### The pressure at which RuSnAs2 (R3m) reaches a given density

The task is to find the pressure at which RuSnAs2 (R3m) has a density of 6.332 g/cm³, within 0.009 g/cm³. The runs use TPSS in VASP 6.6.1. The set of possible settings is fixed. It consists of 0, 0.5, 1 and 2 GPa.

A first calculation at 0 GPa yields 6.288 g/cm³. Because pressure raises the density and the current value is too low, the next setting to try is 0.5 GPa. This yields 6.334 g/cm³. The target was 6.332 g/cm³. This result is within the tolerance, so the search ends.